We look for the biaxial strain in the (001) plane at which the in-plane stress of GaP (zinc blende) equals -0.77 GPa, allowing a tolerance of 0.10 GPa. The answer comes from calculations with PBEsol in VASP 6.6.1. For this question, results exist at -1, -0.5, +0.5 and +1 % only.

The search starts at +1 %, and the value there is 1.37 GPa. Because more stretching needs more tensile stress, a result that is too high tells us which side to search on. The next run uses -0.5 % and gives -0.72 GPa. The value is within the tolerance, which completes the search after two runs.